The aim is the pressure that brings the density of HfW2N3 (P2/m) to 15.52 g/cm³, within 0.05 g/cm³. Calculations with PBE in VASP answer this. Runs exist for 0, 2.5, 5 and 10 GPa and for no other setting.

A first run at 2.5 GPa gives 15.28 g/cm³. The current value is too low, and pressure raises the density. Accordingly, 5 GPa is tried next and yields 15.39 g/cm³. From a straight line through the last two results, the target lies at about 8.0 GPa. We run at 10 GPa, the nearest setting available, and obtain 15.63 g/cm³. No setting meets the tolerance. The target 15.52 g/cm³ lies between the results for the neighbouring settings 5 GPa and 10 GPa, and neither is close enough. The closest is 10 GPa, with 15.63 g/cm³. Linear interpolation reaches the target at about 7.7 GPa.

For reference, the complete sequence of runs is tabulated below.

| pressure (GPa) | density (g/cm³) |
|---|---|
| 2.5 | 15.28 |
| 5 | 15.39 |
| 10 | 15.63 |